To find a crystal with an effective electron mass of 0.53 mₑ, within 0.02 mₑ, candidates from a set of 9 crystals of space group C2 are calculated one by one. The calculations use LDA in GPAW. All crystal structures in this set come from an earlier relaxation with PBE.

The following table collects the band gap of the candidates, as found in earlier calculations.

```
candidate,band gap (eV)
Hf2GeO6,4.1
ZnHg2Te3,0.6
Zr2GeO6,4.3
ZrSnSe2S2,0.9
Li4Al3GaO8,4.0
Na2BiSbO4,1.1
Li4AlGa3O8,3.4
K4Na4SiGe3As8,0.6
Si3Pb2C5,1.6
```

The choice of candidates is guided by earlier results for crystals of space group C2. In these, a larger band gap has mostly come with a larger effective electron mass.

1. First, K4Na4SiGe3As8 is calculated. Its effective electron mass is 0.13 mₑ.
2. That is below the target. The next candidate therefore has a larger band gap: Hf2GeO6, at 4.1 eV, which gives 0.69 mₑ.
3. By a linear estimate from the last two results, the target corresponds to a band gap near 3.1 eV. The closest remaining candidate is Li4AlGa3O8 (3.4 eV), which yields 0.43 mₑ.
4. Drawing a straight line through the last two points gives a band gap of roughly 3.7 eV for the target, and the nearest remaining candidate, Li4Al3GaO8 (4.0 eV), yields 0.47 mₑ.

The closest result in this search was 0.47 mₑ, for Li4Al3GaO8. According to the results and the rule used to choose candidates, the wanted crystal would need a band gap between 4.0 eV and 4.1 eV. Among the candidates not yet tried, none lies in that range, so the search closes without a match.